### Screening of crystals that contain aluminium for minimum direct gap

The search seeks, among 11 crystals that contain aluminium, one with a minimum direct gap of 2.137 eV to within 0.060 eV, calculating each candidate in turn with HSE06 in PySCF 2.15.1. Before these calculations, the structures were relaxed with PBEsol.

Each candidate's mean atomic mass, known in advance, is given below.

| candidate | mean atomic mass (u) |
|---|---|
| Al2GaBP4 (Pmm2) | 32.30 |
| AlInP2 (R3m) | 50.94 |
| Al2AsP (P-4m2) | 39.96 |
| Al4AsP3 (Amm2) | 34.47 |
| Al2In2Sb3P (Pmm2) | 84.98 |
| AlBN2 (P-4m2) | 16.45 |
| AlInP2 (P3m1) | 50.94 |
| InAlN2 (Pmn2_1) | 42.45 |
| AlInSbP (P3m1) | 73.63 |
| Al4SbAs2P (P3m1) | 51.31 |
| AlIn3AsP3 (P3m1) | 67.41 |

Earlier results for crystals that contain aluminium show that those with a higher mean atomic mass mostly have a smaller minimum direct gap, which guides the choice of candidates.

For Al2AsP, the first candidate, the minimum direct gap comes out as 2.221 eV.

To lower the result, InAlN2, with a higher mean atomic mass of 42.45 u, is calculated next: 2.155 eV.

The search ends here, as this crystal fulfils the requirement.